# Finding a crystal with the wanted density among crystals of space group I4/mcm that contain oxygen

The question is which of 10 crystals of space group I4/mcm that contain oxygen has a density of 8.926 g/cm³, within 0.200 g/cm³. I calculated candidates one at a time using PBE in VASP.

For each candidate the mean atomic mass is already known and given here.

| candidate | mean atomic mass (u) |
|---|---|
| NaO3 | 18 |
| LuInO3 | 68 |
| GaInO3 | 47 |
| KO3 | 22 |
| LuBiO3 | 86 |
| SrMnO3 | 38 |
| SrRuO3 | 47 |
| MgHfO3 | 50 |
| RbO3 | 33 |
| SrTaNO2 | 63 |

I chose the next candidate using a trend from earlier results for crystals of space group I4/mcm that contain oxygen: where the mean atomic mass is higher, the density is mostly higher as well.

For KO3, the first one I calculated, the density is 2.070 g/cm³. That is too low, so next is a crystal with a higher mean atomic mass: LuBiO3, with 86 u. It gives 8.894 g/cm³. The result for LuBiO3 is 8.894 g/cm³, close enough to 8.926 g/cm³. Done after two runs.